Among 10 point defects in crystals that contain sulfur, we want one with a change in volume per atom of -0.637 %, give or take 0.100 %. The calculations use PBE+D3(BJ) in the unnamed code and treat one candidate per run.

The following table gives the distance to the site's neighbours for each candidate, as obtained in earlier calculations.

```
candidate  crystal structure                      defect  mean distance to neighbours (Å)
Hf2Te2SeS                 Cm  Cl-doped, cell of 24 atoms                             2.65
Mo4SeS7                 P3m1  Sb-doped, cell of 48 atoms                             2.65
Sn4Se3S5                  Pm                      25% Nb                             2.53
ZrTiSe2S2               P3m1  Br-doped, cell of 36 atoms                             2.79
GeSeS                   P3m1                     5.56% P                             2.42
W4SeS7                  P3m1  Ta-doped, cell of 48 atoms                             2.43
Ga3InSeS3               P3m1   P-doped, cell of 32 atoms                             2.31
TaMoS4                 P-6m2                    14.3% Sb                             2.58
ZrSeS                   C2/m                     12.5% N                             2.06
NbWTeS3                 P3m1  Se-doped, cell of 24 atoms                             2.55
```

The search is guided by a trend seen in earlier results for point defects in crystals that contain sulfur. Those with a larger distance to the site's neighbours mostly also have a larger change in volume per atom. Our first calculation, for Sb-doped Mo4SeS7, gives a change in volume per atom of 1.424 %. The target lies below this result, so the search continues with GeSeS with 5.56% P, which has a smaller distance to the site's neighbours of 2.42 Å. It yields -0.607 %. We have found a match in GeSeS with 5.56% P, at -0.607 %, after two runs.